Search among crystals of two elements for a target elastic constant C12

Among 10 crystals of two elements, I searched for one with an elastic constant C12 within 2 GPa of 53 GPa, calculating the candidates one at a time with r2SCAN+D3(BJ) in VASP 6.6.1.

The table below lists the volume per atom of each candidate, taken from earlier calculations.

| candidate | volume per atom (Å³) |
|---|---|
| CdTe (wurtzite) | 34.722 |
| As2O3 (Fd-3m) | 16.232 |
| AlP (Pa-3) | 18.581 |
| BAs (zinc blende) | 13.538 |
| GaN (wurtzite) | 11.343 |
| InAs (zinc blende) | 28.087 |
| NiSe2 (P6_3mc) | 18.442 |
| InTe (P6_3/mmc) | 36.073 |
| WSe2 (R3m) | 20.579 |
| MoSe2 (P6_3/mmc) | 20.464 |

I relied on a trend seen in earlier results for crystals of two elements: where the volume per atom is larger, the elastic constant C12 mostly falls.

My first calculation was for WSe2. The result is 43 GPa. Since the result is too low, the next candidate has a smaller volume per atom. I chose NiSe2 (18.442 Å³), which gives 63 GPa. A straight line through the last two results puts the target at a volume per atom of about 19.511 Å³. Of the remaining candidates, AlP comes nearest, at 18.581 Å³. It gives 53 GPa. This is the crystal sought, with a value that matches 53 GPa within the tolerance.